## Searching films that contain phosphorus for a given electron affinity

Using PBE in CP2K, we go through 10 films that contain phosphorus one at a time, looking for an electron affinity of 5.05 eV within 0.09 eV. The geometries come from an earlier relaxation with PBEsol.

From earlier calculations we already know the band gap of each candidate:

```json
[
  {"candidate": "Mg2P2O7(110)", "crystal structure": "C2/m", "film": "5.0 Å", "band gap (eV)": 4.499},
  {"candidate": "GaP(110)", "crystal structure": "zinc blende", "film": "7.7 Å", "band gap (eV)": 1.216},
  {"candidate": "GaAlP2(11-20)", "crystal structure": "R3m", "film": "11.6 Å", "band gap (eV)": 1.184},
  {"candidate": "Al2AsP(11-20)", "crystal structure": "P3m1", "film": "7.9 Å", "band gap (eV)": 1.790},
  {"candidate": "Al3Ga2P4N(010)", "crystal structure": "Cm", "film": "3.7 Å", "band gap (eV)": 2.357},
  {"candidate": "Hf4P4C(100)", "crystal structure": "I4/mmm", "film": "4.5 Å", "band gap (eV)": 0.570},
  {"candidate": "AlInP2(11-20)", "crystal structure": "R3m", "film": "6.0 Å", "band gap (eV)": 0.591},
  {"candidate": "K4HgP2(11-20)", "crystal structure": "R-3m", "film": "5.6 Å", "band gap (eV)": 0.608},
  {"candidate": "Al2PN(11-20)", "crystal structure": "R3m", "film": "8.6 Å", "band gap (eV)": 0.672},
  {"candidate": "Al4InAs3P2(11-20)", "crystal structure": "R3m", "film": "6.0 Å", "band gap (eV)": 0.348}
]
```

The choice is guided by earlier results for films that contain phosphorus, in which those with a larger band gap mostly have a smaller electron affinity. We begin with Al2AsP(11-20), which gives 3.93 eV. Since the result is below the target, we pick Hf4P4C(100), with a smaller band gap of 0.570 eV. Result: 3.88 eV. The rule of thumb fails for Hf4P4C(100), whose result moves away from the target. The band gap is not everything, so the search goes on. Since the result is below the target, we pick Al4InAs3P2(11-20), with a smaller band gap of 0.348 eV. Result: 5.09 eV. Al4InAs3P2(11-20) meets the target with 5.09 eV, after three runs in total.